Number of layers and the minimum direct gap of AlCl3 (C2/m)

This section determines the number of layers at which the minimum direct gap of AlCl3 (C2/m) reaches 5.260 eV, within 0.010 eV, using PBE+D3(BJ) calculations in the unnamed code. Runs can be carried out at 1, 2, 3 and 4 layers, and at no other setting.

The search begins at 1 layer, where the result is 5.527 eV. The value from the first run, made at the end of the available range, is too high. The search accordingly moves to the settings that remain on one side, beginning with 2 layers, which gives 5.373 eV.

The direction was correct but the change too small. A run further on, at 3 layers, yields 5.301 eV. The last step moved in the right direction but not far enough, so the next run is made at 4 layers. It gives 5.265 eV. This value lies within the tolerance of the target, so the search stops here.